# Setting the band gap of MgCd2O3 (P3m1) by varying the thickness of a film with (11-20) faces

The question is this. At which thickness of a film with (11-20) faces does the band gap of MgCd2O3 (P3m1) reach 1.254 eV, within 0.040 eV? Calculations with r2SCAN in the unnamed plane-wave code will answer it. Only the settings 3.5, 5.2, 7 and 8.7 Å can be computed. Values between them are not available.

The first run, at 3.5 Å, gives 2.138 eV. The value from the first run is too high. That run used the outermost setting, so nothing lies further in that direction. We therefore turn to 5.2 Å, and obtain 1.558 eV.

Progress was made, but not enough. Moving further, to 7 Å, we obtain 1.461 eV. This moved toward the target but stopped short. A run further along, at 8.7 Å, gives 1.269 eV. This is within the tolerance. No further run is needed.